## Matching a target transverse speed of sound within crystals that contain niobium

Which of 11 crystals that contain niobium reaches a transverse speed of sound of 3.705 km/s? A deviation of up to 0.080 km/s is accepted. The candidates are calculated one after the other, using PET-OMAD-S in UPET 0.3.1.

Earlier calculations give the mean nearest-neighbour distance for every candidate. The table lists them.

```
candidate   structure  mean nearest-neighbour distance (Å)
NbVC2            Imma                                 2.13
Hf2Ta2NbC5       Imm2                                 2.23
TiNb        CsCl type                                 2.79
Nb3Mo           Fm-3m                                 2.80
NbIr           P4/mmm                                 2.78
Rb2NbBiO6       Fm-3m                                 2.19
NbSnC2          P-3m1                                 2.12
Nb5Pt3Si8          Pm                                 2.48
NbGe2          P6_222                                 2.66
Li2NbSbSe6        R-3                                 2.57
NbGaC2           P3m1                                 2.02
```

The choice of candidates relies on earlier results for crystals that contain niobium. There, the transverse speed of sound mostly falls as the mean nearest-neighbour distance rises. Those with a larger mean nearest-neighbour distance mostly have a lower transverse speed of sound. The first candidate is NbVC2. Its transverse speed of sound comes out as 4.706 km/s. The value lies above the target. So the next candidate should have a larger mean nearest-neighbour distance. Nb5Pt3Si8 is chosen, at 2.48 Å. Its result is 2.537 km/s. The last two results define a straight line. It reaches the target near a mean nearest-neighbour distance of 2.29 Å. Hf2Ta2NbC5 is the nearest candidate left, at 2.23 Å. It gives 3.592 km/s. Linear estimate: mean nearest-neighbour distance of about 2.20 Å. Nearest remaining candidate: Rb2NbBiO6, at 2.19 Å. Result: 3.710 km/s. Its value meets the target of 3.705 km/s within the tolerance. The search stops with this crystal.